Which biaxial strain in the (0001) plane gives MgTe (wurtzite) the density we want?

At which biaxial strain in the (0001) plane does the density of MgTe (wurtzite) reach 3.853 g/cm³, to within 0.010 g/cm³? Calculations with PBEsol in VASP 6.6.1 can answer that. Runs are possible at -3.6, -2.4, -1.2 and 0 %, and at no other settings.

The search opens at 0 %, with a result of 3.775 g/cm³. The result so far is too low, and physics points the way: stretching a crystal usually lowers its density. Moving accordingly to -2.4 % gives 3.878 g/cm³. One result at -2.4 % is on one side of the target, one at 0 % on the other. A run at -1.2 % in between gives 3.825 g/cm³. No available setting hits the target. Between the neighbouring settings -2.4 % and -1.2 %, the results bracket 3.853 g/cm³ without either being close enough. Of the pair, -2.4 % comes nearest, at 3.878 g/cm³. Drawing a straight line between the two results suggests the target would be met at about -1.8 %.